Using the unnamed code with r2SCAN+D3(BJ), we search for the pressure at which the lattice parameter a of HfPtTe4 (P2/m) equals 6.1659 Å to within 0.0200 Å. We are restricted here to a fixed set of settings, namely 0, 1, 2 and 4 GPa.

We begin at 0 GPa, which gives 6.4424 Å. We know that pressure usually shortens the lattice parameters. With the current value too high, this points to 2 GPa as the next setting, and the run there gives 6.1523 Å. With this, the target of 6.1659 Å is met within the tolerance, and we stop.